Calculations with PBEsol in Quantum ESPRESSO 7.5 are used to determine the pressure at which PbTiO3 (P4mm) has a mean nearest-neighbour distance of 2.0125 Å, within 0.0010 Å. Calculations are available only at 0, 4, 8 and 12 GPa, so the question can be answered only for these settings.

The search begins at 0 GPa, where the result is 1.9978 Å. Because the opening run at the extreme end of the range already produced a value below the target, the search could move in one direction only. At 8 GPa the result was 2.0192 Å.

Drawing a straight line through the two most recent results puts the target near 5.5 GPa. The closest setting that can be used, 4 GPa, yields 2.0130 Å. The result is close enough to the target value of 2.0125 Å, so the search ends after three runs.